Al4InN5 (R-3m): which biaxial strain in the (0001) plane gave the mean nearest-neighbour distance we were after

The question was at which biaxial strain in the (0001) plane the mean nearest-neighbour distance of Al4InN5 (R-3m) would reach 2.064 Å, within 0.001 Å, and we answered it with AM05 calculations in SIESTA. Only the settings -2.25, -1.5, -0.75 and 0 % are admissible for the calculations.

We started at -1.5 % and got 2.054 Å.

At this point the value was too low. We knew that stretching a crystal usually moves its atoms apart, so we moved to -0.75 %, which gave 2.064 Å.

This was close enough to 2.064 Å, so no further runs were needed.